In this example, the pressure is sought at which the Drude plasma energy of WC (WC type) reaches 3.145 eV, within 0.004 eV. The question is answered by calculations with r2SCAN in the unnamed plane-wave code. The choice of settings is limited, since a run can be set up only at 0, 2.5, 5 and 7.5 GPa.

The search is started at 0 GPa, where 3.121 eV is obtained. The first run was made at an end of the range, and the value obtained was too low. Only the settings on one side therefore remain, so 2.5 GPa is tried next. It gives 3.146 eV. The target is therefore met within the tolerance, and the search ends here after two runs.